This search looked for the biaxial strain in the (100) plane at which ZnCdO2 (P4/mmm) had a volume per atom of 11.30 Å³, within 0.02 Å³. All runs used LDA in SIESTA. The available settings were 0, +1.2, +2.4 and +3.6 %, and no runs were made at other values.

The search began with a run at +3.6 % and a result of 11.58 Å³.

The next setting followed from physics: stretching a crystal usually gives it more volume. As the value was too high, we ran +2.4 %, which gave 11.43 Å³.

The last two runs, joined by a straight line, pointed to about +1.4 %. The next run was therefore made at +1.2 %, the nearest available setting, and gave 11.29 Å³.

This was within the tolerance, and the search ended there.